## Choosing among crystals that contain iodine by band gap

The task is to find, among 16 crystals that contain iodine, one with a band gap of 3.21 eV within 0.10 eV. Candidates are calculated one after another using PBE in VASP. For each candidate the formation energy is known from earlier work, and the values are shown below.

| candidate | structure | formation energy (eV/atom) |
|---|---|---|
| LiBiI4 | Imma | -0.84 |
| Fe2PI | R-3m | 0.03 |
| Cs2GaAuI6 | P4/mmm | -0.89 |
| CsCdI2Cl | Pmmm | -1.18 |
| Rb2Cd2I3Cl3 | P-4m2 | -1.20 |
| MnHgPI | P3m1 | -0.06 |
| Ag2ICl | R-3m | -0.35 |
| InTlPb2I6 | Amm2 | -0.74 |
| NaCaLaI6 | P312 | -1.60 |
| Cs2LiGaI6 | P4/mmm | -1.09 |
| CsMgI3 | P6_3/mmc | -1.40 |
| CaMgI2F2 | R-3m | -1.94 |
| Ba2SnPbAs2I2 | Pmm2 | -0.70 |
| CaMgAsI | Pmm2 | -0.92 |
| Cd2SbI | P4/mmm | -0.14 |
| Ta2PIN2 | Pc | -0.53 |

For crystals that contain iodine, previous calculations suggest that as the formation energy rises, the band gap tends to fall. We choose the next candidate on that basis.

The search begins with CsCdI2Cl, for which the result is 1.66 eV.

The value lies below the target, and the next choice is therefore CaMgI2F2, with a lower formation energy of -1.94 eV/atom. Its result is 3.15 eV.

As this falls within the tolerance, the search ends with this crystal, after two runs in total.